The question addressed here was at which strain along [0001] under uniaxial stress the density of Ge3N4 (P6_3/m) would equal 5.139 g/cm³ to within 0.005 g/cm³. It was answered with PBE calculations in the unnamed plane-wave code. The grid of settings comprised -1.6, -0.8, 0, +0.8 and +1.6 % only.

The search began at 0 %, where the value was 5.104 g/cm³.

The result was too low. It is known that stretching a crystal usually lowers its density. The search therefore moved to -0.8 %, and this run gave 5.129 g/cm³.

The change was in the right direction but insufficient. Continuing to -1.6 % gave 5.154 g/cm³.

Between -1.6 % and -0.8 %, two adjacent settings, the results enclosed the target of 5.139 g/cm³, but neither came within the tolerance. The closer of the two was -0.8 %, which gave 5.129 g/cm³. By linear interpolation, the target would be reached at about -1.12 %.